Calculations with HSE06 in the unnamed plane-wave code are used to identify, among 11 crystals that contain molybdenum, a crystal with a shear modulus of 84.30 GPa, within 5.00 GPa. Candidates are taken one at a time. Earlier calculations give the following values of formation energy for the candidates.

```
candidate	structure	formation energy (eV/atom)
VMo7	P4/mmm	-0.064
WMo3N4	P-3m1	-0.307
AlMoO4	Cmmm	-2.361
MoP	NiAs type	-0.687
Nb5WMo4	P4/mmm	-0.120
InMoO4	Cmmm	-1.765
TiNbMo2	F-43m	-0.024
AlCu2Mo	P4/mmm	0.035
VMoSi2C4	P3m1	0.061
VMo	CsCl type	-0.146
VMo3	Immm	-0.122
```

For crystals that contain molybdenum, a higher formation energy has in earlier results usually been accompanied by a lower shear modulus. The next candidate was selected accordingly.

Starting with WMo3N4, the calculated value is 249.56 GPa.

Since the result is too high, VMoSi2C4 is chosen next for its higher formation energy of 0.061 eV/atom. Its calculated value is 72.93 GPa.

The straight line through the two latest results indicates a formation energy of about 0.037 eV/atom. Among those left, AlCu2Mo, at 0.035 eV/atom, is nearest. It yields 86.13 GPa.

Its value lies within the tolerance, and it is thus the crystal sought.